**Tuning the mean nearest-neighbour distance of MgZnTe2 (P-4m2) by adjusting the biaxial strain in the (001) plane**

This search looks for the biaxial strain in the (001) plane that brings the mean nearest-neighbour distance of MgZnTe2 (P-4m2) to 2.7092 Å, with a tolerance of 0.0010 Å, using PET-MAD-S 1.6 calculations run in UPET 0.3.1. Only the settings 0, +1, +2 and +3 % were available for the runs.

We begin at 0 %, which yields 2.6930 Å. With the value too low, the choice of the next setting follows from the fact that stretching a crystal usually moves its atoms apart. Accordingly, +1 % is tried next, and it yields 2.7012 Å. A straight line through the last two runs reaches the target at about +2.0 %. The nearest available setting is +2 %, which gives 2.7089 Å. This lies within the tolerance, which completes the search.